Using CP2K 2026.2 with LDA, we vary the biaxial strain in the (0001) plane for Y2ScInN4 (R3m) until its minimum direct gap comes to 1.00 eV, within 0.02 eV. All crystals entered the calculations in structures previously relaxed with PBE. Only the settings -4.5, -3, -1.5 and 0 % can be computed, and the search is restricted to them.

The search begins at 0 %, which gives 1.43 eV. Run one was made at the edge of the available settings. Its value was too high, which leaves settings on one side only. Setting -3 % comes next and gives 1.15 eV. The straight line through the last two results meets the target at roughly -4.6 %. Running at the nearest setting, -4.5 %, gives 0.99 eV. The result is close enough to 1.00 eV, and no further runs are needed.